**Screening films with (110) faces that contain antimony for a target surface energy**

This section follows a search through 10 films with (110) faces that contain antimony for a surface energy of 1.5 J/m², with a tolerance of 0.1 J/m², where each candidate was calculated in turn with r2SCAN in VASP 6.6.1.

Earlier calculations give the mean nearest-neighbour distance of every candidate, and these values are collected in the following table.

| candidate | crystal structure | film | mean nearest-neighbour distance (Å) |
|---|---|---|---|
| GaSb(110) | zinc blende | 8.8 Å | 2.6432 |
| Na3Sb(110) | Fm-3m | 5.3 Å | 3.0587 |
| ScNiSb(110) | half-Heusler | 12.8 Å | 2.5648 |
| ZnSnSb2(110) | I-42d | 6.7 Å | 2.6841 |
| ZrCoSb(110) | half-Heusler | 4.3 Å | 2.3930 |
| BSb(110) | zinc blende | 3.7 Å | 2.1940 |
| YPtSb(110) | half-Heusler | 9.2 Å | 2.7555 |
| InSb(110) | zinc blende | 13.8 Å | 2.8269 |
| SbO2(110) | C2/c | 10.1 Å | 1.9724 |
| TiCoSb(110) | half-Heusler | 12.5 Å | 2.4477 |

Among films with (110) faces that contain antimony, a larger mean nearest-neighbour distance has mostly gone along with a lower surface energy in earlier results, which served as a guide in this search.

1. TiCoSb(110) is taken first, and its surface energy comes to 1.9 J/m².
2. Being too high, the result leads to ZnSnSb2(110), a candidate with a larger mean nearest-neighbour distance of 2.6841 Å. Its calculation gives 0.6 J/m².
3. The two most recent results, joined by a straight line, point to a mean nearest-neighbour distance near 2.5204 Å, and ScNiSb(110), with 2.5648 Å the closest of those left, gives 1.5 J/m².

That matches 1.5 J/m² within the tolerance, so this crystal is the one being looked for.